## Adjusting share of Nb replaced by V to reach a chosen heat capacity at 300 K for NbB2 (P6/mmm)

For NbB2 (P6/mmm), at which share of Nb replaced by V does the heat capacity at 300 K come to 16.5 J/(K·mol of atoms) within 0.1 J/(K·mol of atoms)? This is settled by PBEsol calculations in VASP. Runs can only be done at 0, 33.3, 66.7 and 100 %. Nothing in between is available.

Starting at 66.7 %, the result is 15.8 J/(K·mol of atoms). The value is below the target. With only one point the direction is unknown, so we try 0 %, which gives 16.5 J/(K·mol of atoms). That is near enough to 16.5 J/(K·mol of atoms). Search finished after two runs.